For TiSn3Te4S4 (R3m), we search for the share of Te replaced by Se that brings the formation energy to -0.5111 eV/atom, allowing a deviation of 0.0070 eV/atom. All runs use LDA in CP2K. Only the following settings are available for runs: 0, 25, 50, 75 and 100 %.

At 100 %, the starting point, the result is -0.5791 eV/atom. An initial calculation at the limit of the range gave a value below the target. Only settings in one direction are therefore left, and 75 % follows with -0.5495 eV/atom. Drawing a straight line through the last two results, we expect the target near 43 %. We run at 50 %, the closest setting available, and obtain -0.5235 eV/atom. The last step went the right way but not far enough, so we go further, to 0 %. This gives -0.4515 eV/atom. Between 0 % and 50 % the value must pass the target. Trying 25 %, we get -0.4907 eV/atom. We are left with two neighbouring settings, 25 % and 50 %, whose results bracket the target of -0.5111 eV/atom without either falling within the tolerance. The closer result belongs to 50 %: -0.5235 eV/atom. A straight line through both results meets the target at about 41 %.